# Finding the pressure at which BaSrZr2O6 (P4/mmm) reaches a target band gap

At which pressure does the band gap of BaSrZr2O6 (P4/mmm) reach 3.78 eV, within 0.01 eV? This section answers the question with r2SCAN calculations in VASP 6.6.1. Structural relaxation preceded these calculations and was performed with PBE. Calculations are available only at 0, 2, 4, 6 and 8 GPa.

A first calculation at 0 GPa yields 3.72 eV. A value that is too low at the extreme setting of the range leaves only one direction open. The search continued with 4 GPa and obtained 3.78 eV. This meets the target 3.78 eV within the tolerance, and no further run is needed.